The target is a density of 3.24 g/cm³ for SiC (P6_3mc), within 0.01 g/cm³. The corresponding pressure is located by a sequence of MACE-MPA-0 calculations in MACE. The available runs are restricted to 0, 3, 6 and 9 GPa, and no intermediate settings can be computed.

The search begins at 3 GPa, where the value is 3.19 g/cm³. The current value is too low. It is known that pressure raises the density. The search therefore moves to 6 GPa, which yields 3.23 g/cm³. Since this is within the tolerance, the search terminates here, having required two runs.